For BN (P6_3/mmc), the strain along [1-100] under uniaxial stress is to be found at which the band gap equals 4.90 eV within 0.01 eV. Runs are made with G0W0@LDA in ABINIT. The calculations were performed on structures previously relaxed at the rev-vdW-DF2 level. The available settings are restricted to 0, +0.5, +1 and +1.5 %.

The first run, at +1.5 %, gives 4.84 eV. At the outermost setting used in the first run, the value came out too low, which leaves only the settings on one side. Of these, +0.5 % is taken next and gives 4.90 eV. Agreement with the target within the tolerance is reached, and the search is closed, two runs having been made.